We want the maximum zone-centre phonon frequency without LO shift of TiSn3O8 (Immm) to be 777.4 cm⁻¹, within 0.7 cm⁻¹. The question is which strain along [100] under uniaxial stress gives this. Calculations with PET-MAD-S 1.6 in UPET answer it. The runs can be done at -4.5, -3, -1.5 and 0 %. No other settings are possible.

At 0 %, the first calculation gives 769.0 cm⁻¹. Since the first run sits at the end of the range and gives a value that is too low, only one direction is open. We try −3 %. This gives 777.1 cm⁻¹. The target of 777.4 cm⁻¹ is reached within the tolerance. The search ends after two runs.